For Zn2HgSn3P6 (P-4m2), we look for the biaxial strain in the (001) plane that brings the band gap to 0.90 eV, allowing a tolerance of 0.02 eV. Each run is an HSE06 calculation in VASP. The crystal structures were not relaxed with the same method. That step had already been done with PBE. The settings open to us are limited to -3, -1.5, 0, +1.5 and +3 %, so only these can be considered.

A first run at -1.5 % gives a value of 0.83 eV. That lies below the target. To see which direction helps, we add a run at -3 %, and obtain 0.90 eV. This is within the tolerance, so the search ends here.